Selecting from crystals of space group C2/c that contain oxygen by minimum direct gap

The task: find, among 11 crystals of space group C2/c that contain oxygen, a crystal whose minimum direct gap equals 1.308 eV to within 0.200 eV. PBE calculations in Quantum ESPRESSO 7.5 handle one candidate at a time. We start from the formation energy of the candidates, which earlier calculations provide and the following table shows.

```
candidate  formation energy (eV/atom)
Cu2PbO2                       -0.6883
ScTaO4                        -3.1296
K2CO3                         -1.7986
Na4B2O5                       -2.0833
CO2                           -0.7452
AlAuO3                        -1.2918
HfSi2O6                       -3.0263
Ag3PO4                        -1.0550
Ga2Ge2O7                      -1.6896
Ag2PbO2                       -0.5375
VAg3O4                        -1.1152
```

Earlier results for crystals of space group C2/c that contain oxygen show that those with a higher formation energy mostly have a smaller minimum direct gap. We use this to guide the choice.

The search begins with Ag3PO4 and obtains 0.944 eV.

Too low, so we turn to a lower formation energy and pick AlAuO3 (-1.2918 eV/atom). The result is 1.733 eV.

Fitting a straight line to the last two results places the target at a formation energy of about -1.1642 eV/atom. VAg3O4, at -1.1152 eV/atom, is the closest of those left, and its result is 1.289 eV.

This meets the target 1.308 eV, so this crystal is the one we look for. The search ends after three runs.